We want to know at which biaxial strain in the (110) plane the density of MoSiGe (I4mm) comes to 7.46 g/cm³, allowing 0.03 g/cm³ either way. PBEsol calculations in GPAW 26.7.0 will tell us. Keep in mind that runs exist for -2.4, -1.2, 0, +1.2 and +2.4 % only.

The first run, at 0 %, gives 7.74 g/cm³. We move to +2.4 %, since the value so far is too high and stretching a crystal usually lowers its density. This run gives 7.44 g/cm³. That meets the target of 7.46 g/cm³ within the tolerance, and the search ends. For exactly 7.46 g/cm³, interpolating between the runs gives a setting of about +2.24 %.